**A search over the share of I replaced by Br for a given ionisation energy of GeI2 (single layer)**

For GeI2 (single layer), the question was which share of I replaced by Br would bring the ionisation energy to 6.30 eV, within 0.03 eV. Runs with r2SCAN in VASP were made to settle it. All crystal structures had been relaxed beforehand with PBEsol. Only 0, 50, 75 and 100 % were open to calculation, so the answer had to be chosen from among these values.

A first run was made at 0 %. It gave 5.93 eV.

With the first run at the end of the available range and its result too low, every remaining candidate lay on one side. We took 50 % next and obtained 6.08 eV.

The result had moved towards the target without reaching it, so 75 % was tried next, with 6.29 eV as the result.

The value was within the tolerance of the target, which ended the search.

All runs from this exercise are collected in the following table in the order in which they were made.

| share replaced (%) | ionisation energy (eV) |
|---|---|
| 0 | 5.93 |
| 50 | 6.08 |
| 75 | 6.29 |